How the density of Ca2ZnCl2O2 (I4/mmm) responds to pressure

The target is a density of 4.23 g/cm³ for Ca2ZnCl2O2 (I4/mmm), with a tolerance of 0.03 g/cm³. The setting varied is the pressure. Each run uses PBEsol in VASP 6.6.1. The set of possible settings was limited to 0, 5, 10 and 15 GPa.

At 5 GPa, the calculation yields 3.90 g/cm³.

The result so far is too low. It is known that pressure raises the density. The next run therefore uses 10 GPa. It gives 4.08 g/cm³.

The last two runs suggest, on a straight line, a setting of about 14.2 GPa. The closest available choice is 15 GPa, which gives 4.24 g/cm³.

This is close enough to the target value of 4.23 g/cm³. The search therefore ends.

The table below lists all runs described above, in the order in which they were made.

```
pressure (GPa)  density (g/cm³)
5                          3.90
10                         4.08
15                         4.24
```